**Which of the crystals of space group Imm2 had the wanted mean nearest-neighbour distance**

The goal was to find, among 12 crystals of space group Imm2, a crystal with a mean nearest-neighbour distance of 2.5362 Å, give or take 0.0200 Å. Candidates were calculated one by one with LDA in VASP. The known mean atomic mass of the candidates is shown in the following table.

| candidate | mean atomic mass (u) |
|---|---|
| BaSrZr2O6 | 50.34 |
| GaIn2P3 | 65.38 |
| TaNbAsP | 94.94 |
| GaIn2As3 | 87.35 |
| Al3Sb2As | 66.56 |
| SiGe9 | 68.18 |
| SrCaTa2O6 | 58.56 |
| TaNbN2 | 75.47 |
| MgHg4Te5 | 146.47 |
| Zn3Be2Te4Se | 80.35 |
| GaIn2Sb3 | 110.77 |
| B3SbP2 | 36.02 |

The choice of candidates drew on a pattern seen earlier in crystals of space group Imm2: where the mean atomic mass was higher, the mean nearest-neighbour distance was mostly larger as well.

BaSrZr2O6 was calculated first. Its mean nearest-neighbour distance came to 2.1732 Å. That was too low, so the next candidate had a higher mean atomic mass: GaIn2As3, with 87.35 u. It gave 2.4933 Å. Joining the last two results with a straight line suggested a mean atomic mass near 92.31 u. TaNbAsP, at 94.94 u, was the nearest remaining choice and gave 2.5341 Å. With that result, the search had found its crystal after three runs.